For Na5BrCl4 (R-3m), the biaxial strain in the (11-20) plane giving a minimum direct gap of 3.926 eV within 0.010 eV is located with PBEsol calculations in VASP 6.6.1. Results can be obtained at -1.2, 0, +1.2 and +2.4 % and at no intermediate or additional settings.

The first run, at 0 %, gives 4.135 eV.

This is too high, and the direction is not yet known, so a second run is made at +2.4 %. It gives 3.922 eV. The target of 3.926 eV is thus met within the tolerance, and the search is concluded after two runs.